Na2MgPb (P6_3/mmc), surface energy. Want 0.54 J/m², within 0.01 J/m². Will scan thickness of a film with (10-10) faces. PBE calculations in GPAW 26.7.0. The available settings are 4.5, 8.9, 13.4 and 17.8 Å. Nothing in between can be run.

First run at 17.8 Å: 0.60 J/m². The first run used the setting at one end of the range. Its value was too high. Only settings on one side are left, so 13.4 Å is next. It gives 0.58 J/m². Right direction, not far enough. Next: 8.9 Å. It gives 0.54 J/m². The result is within the tolerance. The search is finished after three runs.